Our question is simple to state: what strain along [010] under uniaxial stress brings the band gap of NaLaZn2Cd2P4 (Pm) to 1.11 eV, to within 0.01 eV? Calculations with HSE06@PBE in GPAW 26.7.0 will tell us. Before these calculations, the crystal structures had been relaxed with a different method, PBEsol. Runs are available at 0, +1, +2 and +3 % and at no other settings.

A first calculation at 0 % yields 1.33 eV. The value from the first run, made at the end of the range, is too high. The remaining settings all lie on one side, so +2 % comes next. It yields 1.18 eV. Drawing a straight line through the last two results, we expect the target near +2.9 %. We run at +3 %, the closest setting we can use, and get 1.11 eV. That is within the tolerance, and no further runs are needed.

It helps to collect all the runs in one place, so the table below gives them in the order they were made.

| strain (%) | band gap (eV) |
|---|---|
| 0 | 1.33 |
| 2 | 1.18 |
| 3 | 1.11 |